## Finding the thickness of a hydrogen-capped film with (110) faces that gives SiC (zinc blende) a chosen electron affinity

At which thickness of a hydrogen-capped film with (110) faces does the electron affinity of SiC (zinc blende) reach 2.915 eV, within 0.040 eV? This section answers the question with r2SCAN calculations in VASP. For the structure relaxation, PBEsol was used, which is not the method behind the values shown here. Keep in mind that the settings are fixed in advance. Only 6.2, 9.2, 12.3 and 15.4 Å can be used.

We start at 12.3 Å. This gives 3.100 eV. This is too high, and a single run does not show which way to go. So a second run is made at 9.2 Å. It gives 2.901 eV. This meets the tolerance, and the search finishes.